# Finding the biaxial strain in the (0001) plane that gives HfMoN2 (P-6m2) a chosen density of states near the Fermi level

Calculations with PBE in VASP 6.6.1 are used to answer one question: at which biaxial strain in the (0001) plane does HfMoN2 (P-6m2) reach a density of states near the Fermi level of 0.646 states/eV per atom, within 0.003 states/eV per atom? Runs can only be made at -2, -1, 0, +1 and +2 %.

Our first run is at 0 %. It yields 0.637 states/eV per atom.
Too low. Since one run gives no direction, the next run is at −1 %, and it yields 0.617 states/eV per atom.
The direction was wrong. A run on the opposite side, at +1 %, gives 0.648 states/eV per atom.
This meets the target of 0.646 states/eV per atom within the tolerance. The search took three runs.
The runs can also be interpolated. This gives about +0.82 % as the setting for exactly 0.646 states/eV per atom.